Biaxial strain in the (0001) plane needed for a given elastic constant C33 in ZnO (wurtzite)

Question: at which biaxial strain in the (0001) plane does the elastic constant C33 of ZnO (wurtzite) reach 122.6 GPa, within 5.0 GPa? Calculations with PBEsol in Quantum ESPRESSO 7.5 answer it. Runs are possible only at the following settings: 0, +1.5, +3 and +4.5 %.

First run: 0 %, giving 216.3 GPa. An extreme setting was tried first, and its value is too high. The search therefore moves to the remaining side, starting with +1.5 %, which yields 187.9 GPa. A straight line through the last two runs reaches the target at about +4.9 %. The nearest available setting is +4.5 %, which gives 124.1 GPa. The target 122.6 GPa is met within the tolerance, and the search ends.